We search 11 films with (010) faces for an ionisation energy of 6.862 eV. The tolerance is 0.090 eV. Candidates are calculated one after the other with HSE06@PBE in GPAW 26.7.0. Before these calculations, all structures had been relaxed with PBEsol. The table lists the band gap of each candidate, taken from earlier calculations.

```json
[
  {"candidate": "Al3Ga2As2P3(010)", "crystal structure": "Cm", "film": "7.8 Å", "band gap (eV)": 1.93},
  {"candidate": "Al6SbAs3P2(010)", "crystal structure": "Cm", "film": "18.1 Å", "band gap (eV)": 1.30},
  {"candidate": "ZrO2(010)", "crystal structure": "P2_1/c", "film": "5.2 Å", "band gap (eV)": 3.65},
  {"candidate": "AlGa4InAs6(010)", "crystal structure": "Cm", "film": "6.1 Å", "band gap (eV)": 0.78},
  {"candidate": "Al2Ga3AsP4(010)", "crystal structure": "Cm", "film": "3.9 Å", "band gap (eV)": 2.67},
  {"candidate": "ZnCl2(010)", "crystal structure": "Pna2_1", "film": "7.8 Å", "band gap (eV)": 5.28},
  {"candidate": "Mg3Se2S(010)", "crystal structure": "Cmc2_1", "film": "3.6 Å", "band gap (eV)": 4.18},
  {"candidate": "Ge2SnTe3(010)", "crystal structure": "Cm", "film": "8.5 Å", "band gap (eV)": 0.93},
  {"candidate": "AlGaSe3(010)", "crystal structure": "Cm", "film": "3.8 Å", "band gap (eV)": 1.81},
  {"candidate": "GeSnS2(010)", "crystal structure": "Cm", "film": "5.9 Å", "band gap (eV)": 0.84},
  {"candidate": "Ga2AsP(010)", "crystal structure": "Cm", "film": "17.6 Å", "band gap (eV)": 1.81}
]
```

Among films with (010) faces, those with a larger band gap mostly have a higher ionisation energy, according to earlier results. The search uses this trend.

We start with ZrO2(010). It gives 4.988 eV.

Since the value is too low, we try ZnCl2(010). Its band gap of 5.28 eV is larger. The result is 8.643 eV.

A straight line through the last two results puts the target at a band gap of about 4.49 eV. Of the remaining candidates, Mg3Se2S(010) comes nearest, at 4.18 eV. It gives 6.867 eV.

The result for Mg3Se2S(010) is 6.867 eV, within the tolerance. The search needed three runs.